Using PBEsol in GPAW, we look for the biaxial strain in its plane that brings the ionisation energy of AsI3 (single layer) to 6.183 eV, within 0.006 eV. Only the settings 0, +0.5, +1 and +2 % are available for runs.

Starting at 0 %, the result is 6.151 eV. With the first run at the end of the available range and its result too low, the search can only move one way. Next is +1 %, which gives 6.210 eV. Drawing a straight line through the last two results puts the target at roughly +0.54 %. We therefore run at +0.5 %, the closest setting available, and get 6.180 eV. That is within the tolerance, and the search is complete.

The table below lists every run described above, in the order they were carried out.

| strain (%) | ionisation energy (eV) |
|---|---|
| 0 | 6.151 |
| 1 | 6.210 |
| 0.5 | 6.180 |